Our goal is a crystal with a minimum direct gap of 0.67 eV, within 0.06 eV, chosen from 10 crystals that contain cadmium. The calculations use PBEsol in VASP, and we run them for one candidate at a time. The following table gives the mean atomic mass of each candidate. These values are known before the search begins.

```
candidate	mean atomic mass (u)
HfCd4SnO8 (P2/m)	62
Cd2PbS3 (I-4m2)	88
CdGePbSe4 (I-4)	101
AlIn3Cd2O8 (R-3m)	52
Zn3Cd5Se4S4 (Cm)	75
TiCdCu2Te4 (I-42m)	100
BeCd2S3 (P3m1)	55
MgBeCdS3 (P3m1)	40
Li4Cd2SiGeO8 (Pm)	30
Mg3Cd2Te2Se3 (R3m)	79
```

Earlier calculations on crystals that contain cadmium show a trend that guides our choice: crystals of this kind with a higher mean atomic mass mostly have a smaller minimum direct gap.

First we take HfCd4SnO8, for which the minimum direct gap is 0.94 eV. The result is above the target. Moving to a higher mean atomic mass leads to Mg3Cd2Te2Se3, whose mean atomic mass is 79 u. The calculation gives 0.52 eV. A straight line through the last two results puts the target at a mean atomic mass of about 73 u. Of the candidates left, Zn3Cd5Se4S4 comes nearest, with 75 u, and it gives 0.68 eV. This falls within the tolerance, so the search is complete after three runs, and this crystal is our answer.